## Searching for a wanted band gap across crystals that contain aluminium

Which of these 13 crystals that contain aluminium has a band gap of 1.04 eV, to within 0.20 eV? To find out, we calculate the band gap for one candidate at a time, using optB88-vdW in VASP. Before these calculations, the crystal structures had been relaxed with r2SCAN. For each candidate, the mean atomic mass is already available. The table below lists it.

```
candidate      structure  mean atomic mass (u)
AlIn2AsP2             Cm                  65.6
AlSb              P4/mmm                  74.4
Al2Se3              Immm                  58.2
Al2SiGeO7             Cm                  24.2
InAlN2                Cm                  42.5
Li2Al2SeS3            C2                  30.4
AlAgSnTe4            I-4                 109.1
TiAlRh2           P4/mmm                  70.2
Ba3Al3SiGe2          R32                  74.0
ScAl4GaIn2O12         P1                  32.2
Sc2AlGaS6             Cm                  37.9
AlBO3               R-3c                  17.2
AlWO4               C2/m                  45.8
```

When we choose among the candidates, a pattern from earlier results helps. In crystals that contain aluminium, those with a higher mean atomic mass mostly have a smaller band gap.

To begin, we calculate AlBO3 and obtain a band gap of 6.03 eV. To bring the value down, a crystal with a higher mean atomic mass is needed. AlSb, with a mean atomic mass of 74.4 u, gives 0.00 eV. Joining the last two results with a straight line points to a mean atomic mass near 64.5 u. We choose AlIn2AsP2, whose mean atomic mass of 65.6 u is closest, and get 0.80 eV. From a straight line through the two most recent results, we aim for a mean atomic mass of about 63.0 u. The nearest candidate left is Al2Se3, at 58.2 u, and the calculation gives 0.39 eV. The result for Al2Se3 moved away from the target, against the rule of thumb. So the mean atomic mass is not all that matters here. We continue the search. Since the value is too low, a crystal with a lower mean atomic mass is chosen next. This is AlWO4, with 45.8 u, and it gives 1.13 eV. That is within the tolerance, which means we have found the crystal we wanted.